### Search over volume per atom for a target pressure in Os2Ge (antifluorite)

The question is at which volume per atom the pressure of Os2Ge (antifluorite) reaches -9.0 GPa, within 1.0 GPa. Calculations with PBEsol in VASP answer it. Runs are available only at 15.058, 15.371, 15.999 and 16.313 Å³.

Run one is at 15.371 Å³ and gives 6.3 GPa. So far the result is too high. Because a smaller volume means a higher pressure, the search moved to 16.313 Å³. That run gave -8.8 GPa. The target of -9.0 GPa is reached within the tolerance. The search ends here after two runs.